The aim was to find the biaxial strain in the (010) plane at which the strain normal to the plane of Ta2WMoC4 (Amm2) reached 1.3 %, within 0.1 %. This was answered with PBEsol calculations in the unnamed plane-wave code. No runs were possible between or beyond the listed settings, which were -3, -1.5, +1.5 and +3 %.

At +1.5 %, the first run gave −0.5 %. The next setting, −1.5 %, was chosen on the side indicated by the fact that a crystal that is stretched in a plane usually gets thinner across it, as the value so far was too low. It gave 0.6 %. The last two runs, joined by a straight line, met the target near −3.4 %. The next run used −3 %, as near as was available, and gave 1.3 %. This was close enough to 1.3 %, and the search was closed after three runs.